We are looking among 9 crystals that contain zirconium for one with an elastic constant C12 of 186.97 GPa, give or take 2.00 GPa. Each candidate is calculated separately with PBEsol in the unnamed plane-wave code.

We already have the volume per atom for all candidates from earlier calculations. Here they are.

| candidate | volume per atom (Å³) |
|---|---|
| ZrTiCo2Bi2 (P-4m2) | 18.471 |
| ZrTiPb2O6 (P4mm) | 13.425 |
| ZrHf2C2N (P3m1) | 12.133 |
| ZrSe (NiAs type) | 19.273 |
| ZrTaN2 (P-6m2) | 11.025 |
| ZrAlNi2 (P6_3/mmc) | 14.250 |
| Ba2ZrSnO6 (P4/mmm) | 14.309 |
| ZrTiCo2Sb2 (P-4m2) | 17.349 |
| Zr2HfCN2 (P-3m1) | 12.010 |

Among crystals that contain zirconium, a larger volume per atom has mostly gone with a lower elastic constant C12 in earlier results. That guides which candidate we try. Starting with Zr2HfCN2, we get 133.07 GPa. Below the target, so a smaller volume per atom is next: ZrTaN2 with 11.025 Å³. Result: 187.47 GPa. The search ends with ZrTaN2 at 187.47 GPa, after two runs.